### Target mean nearest-neighbour distance of HfMoO5 (Pm) and the corresponding biaxial strain in the (001) plane

Calculations with PET-OMat-S+D3(BJ) in UPET 0.3.1 were used to find the biaxial strain in the (001) plane at which HfMoO5 (Pm) attains a mean nearest-neighbour distance of 1.871 Å, within 0.001 Å. Runs are restricted to the settings -3, -1.5, 0, +1.5 and +3 %.

Initially, a value of 1.890 Å was obtained at 0 %.

Because stretching a crystal usually moves its atoms apart, a value that is too high indicates on which side the next setting should lie. Accordingly, −3 % was tried, with a result of 1.871 Å. The target of 1.871 Å was thus met within the tolerance, and no further runs were made.